The task is to find the strain along [110] under uniaxial stress at which GePbC2 (P-4m2) has a maximum zone-centre phonon frequency without LO shift of 622.9 cm⁻¹, within 0.9 cm⁻¹. The runs use PBE in VASP. The calculations can be done at -2, -1, 0, +1 and +2 % and at no other setting.

The search begins at +2 %, with a result of 604.3 cm⁻¹. A value that is too low at an end setting leaves one direction open. The search takes that direction. +1 % gives 610.2 cm⁻¹.

The last two runs define a straight line. It hits the target near -1.2 %. The run at -1 %, the nearest setting, gives 619.1 cm⁻¹. From the last two runs, a straight line puts the target at about -1.9 %. At -2 % the value is 623.0 cm⁻¹. The tolerance is met. The search stops here.